Aim: find which of 13 crystals of three elements reaches a transverse speed of sound of 1.183 km/s, give or take 0.070 km/s. Method MACE-MPA-0, program MACE, one crystal at a time.

The candidates with their known mean atomic mass:

| candidate | mean atomic mass (u) |
|---|---|
| SnSiO3 (cubic perovskite) | 39 |
| Ta5NbN3 (Cm) | 116 |
| ScInN2 (P-4m2) | 47 |
| Zr4Cr3N7 (C2/m) | 44 |
| Ta3NbRu4 (I4/mmm) | 130 |
| VMnAs2 (P-3m1) | 64 |
| TiCrC2 (P4/mmm) | 31 |
| GaBiTe3 (C2/m) | 132 |
| MgSiAs2 (R-3m) | 51 |
| ZrIn2N3 (Immm) | 60 |
| Zn2TeSe (P2) | 84 |
| HfNbN2 (P4/mmm) | 75 |
| Hf5InN6 (C2/m) | 91 |

Earlier results for crystals of three elements show that those with a higher mean atomic mass mostly have a lower transverse speed of sound. I use this to choose the next candidate.

First candidate: ZrIn2N3. Its transverse speed of sound comes out as 2.374 km/s. Too high, so next a crystal with a higher mean atomic mass: Ta5NbN3, at 116 u. It gives 2.718 km/s. Against the rule of thumb, Ta5NbN3 takes me further from the target. The mean atomic mass alone does not decide it, and I go on. Since the value is too high, I pick GaBiTe3, whose mean atomic mass is higher at 132 u. Result: 1.193 km/s. That is the one. I stop here.